## Search for the biaxial strain in the (0001) plane that sets the mean nearest-neighbour distance of Cd4Te2SeS (P3m1)

Using PBE in GPAW, runs at several settings of the biaxial strain in the (0001) plane are made until the mean nearest-neighbour distance of Cd4Te2SeS (P3m1) lies within 0.0010 Å of 2.6839 Å. Calculations are available only at -1.5, -0.75, 0, +0.75 and +1.5 %.

The first run, at 0 %, gives 2.6953 Å. So far the value is too high. The next setting, -0.75 %, is chosen on the side indicated by the fact that stretching a crystal usually moves its atoms apart, and it gives 2.6899 Å. Drawing a straight line through the last two results gives about -1.58 % for the target. We use -1.5 %, the nearest available setting, and obtain 2.6844 Å. The result lies within the tolerance, so the search stops here.